At what share of S replaced by Se does the lattice parameter a of HfS2 (CdI2 type) come to 3.652 Å, within a tolerance of 0.006 Å? This is settled by calculations at the PBE+D3(BJ) level in VASP 6.6.1. Calculations are, however, available only at 0, 12.5, 50, 75 and 100 %, so the answer must be drawn from these settings alone.

We begin at 12.5 %, which gives 3.613 Å. This is too low, and a single run does not show in which direction to proceed, so a second run is made at 0 %. It gives 3.599 Å. A straight line through the last two runs reaches the target at about 47 %. The nearest available setting is 50 %, which gives 3.654 Å. As this is within the tolerance of the target, the search is complete, having required three runs in all.